# Matching a wanted formation energy within crystals that contain titanium

Candidates: 13 crystals that contain titanium. Target formation energy: -0.696 eV/atom, within 0.100 eV/atom. Method: HSE06 in the unnamed code, one candidate at a time.

Known values of the volume per atom, from earlier calculations, are as follows:

| candidate | volume per atom (Å³) |
|---|---|
| Zr4Ti4Ag3Hg (I4mm) | 19.4 |
| Ti5Ru3 (P4/mmm) | 14.8 |
| Ti2W2SiGe (P4mm) | 15.7 |
| Sr2Ti2O5 (P4/mmm) | 12.9 |
| ZrTi5O6 (P-62m) | 10.5 |
| TiCrSiC3 (P3m1) | 11.5 |
| TiMo3 (Fm-3m) | 15.3 |
| Ti2Nb (Cmcm) | 17.5 |
| TiMnIrGe (F-43m) | 13.2 |
| MgTiO3 (R3c) | 10.1 |
| Ti3MoSi2 (Fmm2) | 14.9 |
| Ti2Ta (Cmcm) | 17.6 |
| TiVO4 (Pmn2_1) | 11.0 |

Earlier results for crystals that contain titanium show a trend. Those with a larger volume per atom mostly have a higher formation energy. This guides the choice.

Candidate one is Zr4Ti4Ag3Hg. Result: -0.076 eV/atom. That is too high. The next candidate has a smaller volume per atom: Ti2Ta, at 17.6 Å³. It gives 0.097 eV/atom. The result for Ti2Ta moved away from the target. This goes against the rule of thumb. The volume per atom alone does not decide the outcome. Since the value is above the target, Ti2W2SiGe follows, with its smaller volume per atom of 15.7 Å³. It gives -0.371 eV/atom. Fitting a straight line to the last two points gives a volume per atom of about 14.4 Å³. Ti5Ru3, at 14.8 Å³, is the nearest match left. It yields -0.748 eV/atom. The result matches -0.696 eV/atom. This crystal is the answer.